Task: find the pressure at which Pt2Si (I4/mmm) has a Drude plasma energy of 7.111 eV, within 0.010 eV. The runs use PBE in VASP 6.6.1. Runs are possible only at 0, 2.5, 5 and 10 GPa.

We begin at 0 GPa and get 7.038 eV. Run one used an end setting and came out too low. That leaves settings on one side only. Next is 2.5 GPa, which gives 7.112 eV.

This is within the tolerance of the target value. We stop here after two runs. Exactly 7.111 eV would follow at about 2.47 GPa, by interpolation between the runs.